The task is to pick, from 11 crystals that contain arsenic, a crystal whose effective electron mass is 0.38 mₑ, within 0.02 mₑ. The effective electron mass is computed with PBEsol in VASP, one candidate after another.

Here is the minimum direct gap for each candidate, taken from earlier calculations:

| candidate | structure | minimum direct gap (eV) |
|---|---|---|
| Al4AsP3 | P-4m2 | 1.36 |
| Al5B2Sb2As5 | R3m | 0.79 |
| SrZnAsI | Pmm2 | 1.43 |
| Al2InSb2As | I-4m2 | 0.34 |
| AlGa5As6 | P31m | 0.58 |
| Al3InSb3As | R3m | 0.69 |
| ScGaAsN | P3m1 | 1.34 |
| Mg3AsP | Cmme | 0.58 |
| Al3In3As5P | Cm | 0.72 |
| SrMg2AsP | P3m1 | 1.85 |
| CdAg2HgAs2S6 | P1 | 1.29 |

Among crystals that contain arsenic, the earlier results show a trend: a larger minimum direct gap mostly comes with a larger effective electron mass. This tells us where to look.

The first candidate, SrZnAsI, gives 0.20 mₑ. This is too low. Going to a larger minimum direct gap leads to SrMg2AsP, at 1.85 eV, which gives 0.37 mₑ. With this result the crystal counts as a match for 0.38 mₑ, and no further candidates need to be checked.